### Which pressure gives the target lattice parameter c in Ga6In2Te3Se5 (P3m1)

Which pressure gives Ga6In2Te3Se5 (P3m1) a lattice parameter c of 32.3347 Å, within 0.0500 Å? This is found by calculation, with SevenNet-l3i5+D3(BJ) in SevenNet. The available settings are 0, 0.5, 1 and 2 GPa, and no others.

The first run, at 0 GPa, gives 32.9224 Å. The value so far is too high. Since pressure usually shortens the lattice parameters, the next setting is 0.5 GPa, on the side this points to. It gives 32.5920 Å. A straight line through the two latest points meets the target at roughly 0.89 GPa. Next is 1 GPa, the nearest available, giving 32.3225 Å. That meets the target of 32.3347 Å within the tolerance, so no further runs are needed.

Summary of every run, earliest first.

```
pressure (GPa)	c (Å)
0	32.9224
0.5	32.5920
1	32.3225
```